For BP (wurtzite), the pressure is sought at which the elastic constant C11 comes to 445.6 GPa, with a tolerance of 4.0 GPa. The runs are PBEsol calculations performed in Quantum ESPRESSO 7.5. The available runs are restricted to 0, 2, 4 and 8 GPa, and no intermediate settings can be computed.

The search begins at 0 GPa, where the value is 412.7 GPa. The search began at an extreme of the available settings. The value obtained there was too low, which leaves only settings on one side. Of these, 4 GPa is taken next and gives 436.0 GPa.

The last step was in the correct direction but too small. A further step to 8 GPa yields 458.2 GPa. The search ends without a suitable setting. Although 445.6 GPa lies between the results for the adjacent settings 4 GPa and 8 GPa, both fall outside the tolerance. The nearer result is that for 4 GPa, 436.0 GPa, and a straight line between the two reaches the target at about 5.7 GPa.